# Finding the biaxial strain in the (0001) plane at which La2LuYO6 (P3m1) reaches a set density

Calculations with MACE-MPA-0 in MACE 0.3.16 determine at which biaxial strain in the (0001) plane the density of La2LuYO6 (P3m1) reaches 7.07 g/cm³, to within 0.01 g/cm³. The accessible settings are limited to -2.25, -1.5, -0.75 and 0 %.

A first calculation at −0.75 % returns 7.12 g/cm³.

The value so far is too high. Since stretching a crystal usually lowers its density, the next run uses 0 %, which gives 7.07 g/cm³. This matches the target within the tolerance. The search ends here, after two runs.